The question addressed was which of 14 films that contain magnesium attains a work function of 4.20 eV, within 0.04 eV. The work function was calculated successively for single candidates, using PBEsol with VASP 6.6.1.

The candidates are listed below together with their mean nearest-neighbour distance, taken from earlier calculations.

```
candidate,crystal structure,film,mean nearest-neighbour distance (Å)
MgCr4Al(110),–,"8 Å, Mg at the surface",2.313
Lu2Mg3Sc(11-20),–,"10 Å, Sc at the surface",3.143
Mg3Zn2O5(100),C2/m,17.3 Å,2.039
Mg2Au3(0001),P-3m1,5.6 Å,2.667
MgSc(110),CsCl type,12.6 Å,3.046
Mg4Sb2O(001),I4/mmm,7.2 Å,2.419
Li3Mg2Ag3(111),–,"9 Å, Li at the surface",2.777
MgBC(11-20),P-6m2,10.0 Å,1.870
MgSb2(100),P2_1/m,9.1 Å,2.888
MgIn2Pd3(110),–,"14 Å, Mg at the surface",2.755
MgAl2Cu(001),Cmcm,10.6 Å,2.522
Mg3Ag(0001),P6_3/mmc,9.7 Å,2.929
Mg2ZnCdO4(11-20),R-3m,4.6 Å,2.070
LaMgAg2(110),Heusler,7.6 Å,2.981
```

Earlier results for films that contain magnesium show that those with a larger mean nearest-neighbour distance mostly have a smaller work function. This is used to guide the choice of candidates.

A first calculation for Li3Mg2Ag3(111) gave 3.95 eV.

Since the last result was too low, a candidate with a smaller mean nearest-neighbour distance was taken. For MgAl2Cu(001) (2.522 Å), 4.21 eV was obtained.

The target of 4.20 eV is thus met within the tolerance, and the search is concluded after two runs.